At which strain along [001] under uniaxial stress does the band gap of ZnGeN2 (Pna2_1) come to 1.672 eV, within 0.010 eV? This was answered with PBEsol calculations in VASP. Runs were possible only at -1, 0, +1 and +2 %.

A first calculation at 0 % returned 1.839 eV. Too high, but one point did not fix the direction. A second run at +1 % gave 1.759 eV. A linear estimate from the last two runs put the target near +2.1 %. The run at +2 %, the closest setting available, gave 1.672 eV. The result fell inside the tolerance, so no further runs were made. The search took three runs.